### Which of the crystals that contain germanium had the minimum direct gap we wanted

We had 15 crystals that contain germanium and wanted one with a minimum direct gap of 5.00 eV, give or take 0.20 eV. Each candidate took its own r2SCAN+D3(BJ) calculation in the unnamed code, one after the other. The table below gave the volume per atom for every candidate, taken from earlier calculations.

| candidate | volume per atom (Å³) |
|---|---|
| TiGeTe6 (C2/m) | 29.6 |
| Zn2GeSnAs4 (I-4) | 23.5 |
| Si4GeC5 (I-4m2) | 10.5 |
| InGeTe3 (R-3) | 31.9 |
| MgSi2GeO7 (C2) | 10.2 |
| Ag2GeTeS2 (Imm2) | 24.8 |
| SiGeS4 (I4_1/a) | 21.5 |
| GeBiTe3 (P-31m) | 34.1 |
| ThGeO4 (I4_1/a) | 12.7 |
| In2GeTe (I-42d) | 32.3 |
| MgGeO3 (R-3) | 9.6 |
| GeS2 (P4_2/nmc) | 22.2 |
| MgGeP2 (I-42d) | 21.7 |
| ZnGe2H6 (P2_1/c) | 13.2 |
| Zn2SiGeAs4 (I-4) | 21.6 |

We relied on a trend from earlier results for crystals that contain germanium: a larger volume per atom mostly came with a smaller minimum direct gap.

The search began with GeBiTe3, at 0.58 eV. That was too low, so the next crystal had a smaller volume per atom. It was ZnGe2H6, with 13.2 Å³, and it gave 3.18 eV. The value was too low. Next came MgGeO3, a crystal with a smaller volume per atom (9.6 Å³), and it gave 5.09 eV. So this was the crystal we had been looking for.